### Selection among palladium-doped crystals by substitution energy

Among 10 palladium-doped crystals, we seek one with a substitution energy of 5.3 eV within 0.2 eV. The substitution energy is calculated for one candidate at a time with r2SCAN+rVV10 in the unnamed code.

The following table gives the distance to the site's neighbours of the candidates, taken from previous calculations.

| candidate | crystal structure | defect | mean distance to neighbours (Å) |
|---|---|---|---|
| HgS | zinc blende | Pd-doped, cell of 32 atoms | 2.3758 |
| Ti | hcp | Pd-doped, cell of 36 atoms | 2.8797 |
| Ru | fcc | Pd-doped, cell of 27 atoms | 2.7071 |
| SrNi2Ge | P6_3/mmc | Pd-doped, cell of 32 atoms | 2.5327 |
| SrCuAs | P6_3/mmc | Pd-doped, cell of 24 atoms | 2.5116 |
| SiC | P6_3mc | Pd-doped, cell of 48 atoms | 2.0659 |
| AlPt3 | I4/mcm | Pd-doped, cell of 32 atoms | 2.7528 |
| LiNbO3 | R3c | Pd-doped, cell of 70 atoms | 2.3037 |
| ZnO | zinc blende | Pd-doped, cell of 32 atoms | 2.1467 |
| VPt3 | I4/mmm | Pd-doped, cell of 32 atoms | 2.7394 |

The choice of the next candidate is informed by earlier results for palladium-doped crystals, in which the substitution energy tends to be lower where the distance to the site's neighbours is larger.

We begin with Pd-doped AlPt3, for which the substitution energy comes out as 0.1 eV. The value lies below the target. The next candidate, Pd-doped ZnO, has a smaller distance to the site's neighbours of 2.1467 Å and gives 4.6 eV. The result being too low, the search proceeds to Pd-doped SiC, whose distance to the site's neighbours of 2.0659 Å is smaller. It returns 5.2 eV. With this result, the desired crystal has been found after three runs in total.